# Selecting among mercury-doped crystals by substitution energy

Calculations with VASP at the r2SCAN level are applied to 14 mercury-doped crystals, one at a time, to find a crystal whose substitution energy is 5.25 eV within 0.20 eV.

The distance to the site's neighbours of each candidate is known from earlier calculations and is listed in the following table.

| candidate | crystal structure | defect | mean distance to neighbours (Å) |
|---|---|---|---|
| InAgS2 | I-42d | Hg-doped, cell of 32 atoms | 2.64 |
| YScInN3 | P3m1 | Hg-doped, cell of 24 atoms | 2.44 |
| InAgO2 | R-3m | Hg-doped, cell of 28 atoms | 2.35 |
| Li8AlGa3Rh4 | P-43m | Hg-doped, cell of 32 atoms | 2.69 |
| Al2GaInN4 | P-42m | Hg-doped, cell of 32 atoms | 2.26 |
| ScAl2InS6 | R3 | Hg-doped, cell of 40 atoms | 2.93 |
| ScTlS2 | P6_3/mmc | Hg-doped, cell of 32 atoms | 3.19 |
| BPS4 | I-4 | Hg-doped, cell of 30 atoms | 2.48 |
| Ag3AsSe4 | I-42m | Hg-doped, cell of 32 atoms | 2.69 |
| CdSe | zinc blende | Hg-doped, cell of 32 atoms | 2.68 |
| Sr2InPd2 | C2/c | Hg-doped, cell of 30 atoms | 2.86 |
| Ti2NbAl9 | C2/m | Hg-doped, cell of 24 atoms | 2.88 |
| AlGa3SbAs3 | Amm2 | Hg-doped, cell of 32 atoms | 2.64 |
| In2O3 | R-3c | Hg-doped, cell of 30 atoms | 2.32 |

Since earlier results for mercury-doped crystals show that those with a larger distance to the site's neighbours mostly have a lower substitution energy, the distance to the site's neighbours of each candidate offered a guide to where its substitution energy would lie.

The first candidate is Hg-doped YScInN3, whose substitution energy comes out as 3.54 eV.

The value lies below the target, which points to a candidate whose distance to the site's neighbours is smaller. For Hg-doped Al2GaInN4, with 2.26 Å, the result is 6.81 eV.

The linear estimate points to a distance to the site's neighbours of about 2.35 Å, and among the crystals still available Hg-doped InAgO2, at 2.35 Å, lies closest. It gives 4.82 eV.

Joining the last two results by a straight line suggests a distance to the site's neighbours near 2.33 Å. The nearest remaining candidate is Hg-doped In2O3, with 2.32 Å, for which the result is 5.21 eV.

This crystal is therefore the one that was sought, and the search ended there.